Which of 15 crystals of space group P4/mmm that contain oxygen has an elastic constant C11 of 315.0 GPa, within 7.0 GPa? The elastic constant C11 is calculated with SevenNet-0 in SevenNet, one candidate at a time.

The table below lists the formation energy of every candidate, taken from earlier calculations.

<table>
<tr><th>candidate</th><th>formation energy (eV/atom)</th></tr>
<tr><td>Rb2Sn2O5</td><td>-1.496</td></tr>
<tr><td>BaAl2SnO6</td><td>-2.263</td></tr>
<tr><td>ZrTiPb2O6</td><td>-2.352</td></tr>
<tr><td>BaCaHf2O6</td><td>-3.355</td></tr>
<tr><td>CsLaSn2O6</td><td>-2.048</td></tr>
<tr><td>NaLaTi2O6</td><td>-3.078</td></tr>
<tr><td>TbY2ClO4</td><td>-3.277</td></tr>
<tr><td>ZrHfGe2O6</td><td>-2.070</td></tr>
<tr><td>NaLaHf2O6</td><td>-3.290</td></tr>
<tr><td>LuAl2BiO6</td><td>-2.608</td></tr>
<tr><td>Sr2HfTiO6</td><td>-3.277</td></tr>
<tr><td>LiGe2BiO6</td><td>-1.470</td></tr>
<tr><td>BaSrPb2O6</td><td>-1.686</td></tr>
<tr><td>Ba2ZrRuO6</td><td>-2.512</td></tr>
<tr><td>Sr2ZrIrO6</td><td>-2.390</td></tr>
</table>

For crystals of space group P4/mmm that contain oxygen, the formation energy and the elastic constant C11 mostly move in opposite directions in earlier results, with a higher formation energy going with a lower elastic constant C11. The choice below follows this.

First, CsLaSn2O6 is calculated, giving 231.9 GPa. That is too low, so the next candidate should have a lower formation energy: NaLaTi2O6, with -3.078 eV/atom. It gives 302.1 GPa. The result is too low, so the search moves to a lower formation energy. For TbY2ClO4, with -3.277 eV/atom, the value is 161.6 GPa. Against the rule of thumb, TbY2ClO4 takes the result further from the target. Clearly formation energy is not the only factor, and the search continues. Since the result is too low, we pick a crystal with a lower formation energy, namely BaCaHf2O6 (-3.355 eV/atom), and get 324.8 GPa. The result is too high, so the search moves to a higher formation energy. For NaLaHf2O6, with -3.290 eV/atom, the value is 310.1 GPa. The result for NaLaHf2O6 is 310.1 GPa, which meets the target. That makes five runs in all.